## Searching aluminium-doped crystals for a crystal with a chosen maximum gap near the Fermi level

This search aims to find which of 12 aluminium-doped crystals reaches a maximum gap near the Fermi level of 4.4 eV, to within 0.2 eV. The calculations use PBEsol in Quantum ESPRESSO, one crystal after another.

Earlier calculations already provide the distance to the site's neighbours of each candidate, listed in the table below.

| candidate | crystal structure | defect | mean distance to neighbours (Å) |
|---|---|---|---|
| ZrNiSn | I-4m2 | Al-doped, −1% biaxial strain in the (001) plane, cell of 24 atoms | 2.576 |
| Ge3N4 | I-43d | Al-doped, cell of 28 atoms | 1.865 |
| Sc2InN3 | Immm | Al-doped, cell of 30 atoms | 2.153 |
| Li2SiO3 | Cmc2_1 | Al-doped, cell of 36 atoms | 1.760 |
| Ga2InN3 | P6_3mc | Al-doped, cell of 36 atoms | 1.933 |
| Sr2ZnN2 | I4/mmm | Al-doped, cell of 25 atoms | 1.772 |
| Hf2GeO6 | C222 | Al-doped, cell of 36 atoms | 1.751 |
| ZnCdAsI | R3m | Al-doped, cell of 28 atoms | 2.379 |
| Sc2GaN3 | P-3m1 | Al-doped, cell of 24 atoms | 2.114 |
| Na2TiMoO6 | R3 | Al-doped, cell of 40 atoms | 1.900 |
| Si | diamond | Al-doped, cell of 32 atoms | 2.422 |
| Cd3Se2S | P3m1 | Al-doped, cell of 36 atoms | 2.429 |

Among aluminium-doped crystals, the distance to the site's neighbours and the maximum gap near the Fermi level tend to move in opposite directions in earlier results, so a larger distance to the site's neighbours points to a smaller maximum gap near the Fermi level. This helps decide where to look.

The search starts with Al-doped Sr2ZnN2, which gives 0.2 eV.

Being too low, the result points towards a smaller distance to the site's neighbours, so Al-doped Hf2GeO6 is tried next. Its distance to the site's neighbours is 1.751 Å, and it yields 4.3 eV.

The result sits close enough to the target to settle the matter, and the search ends with this crystal after two runs.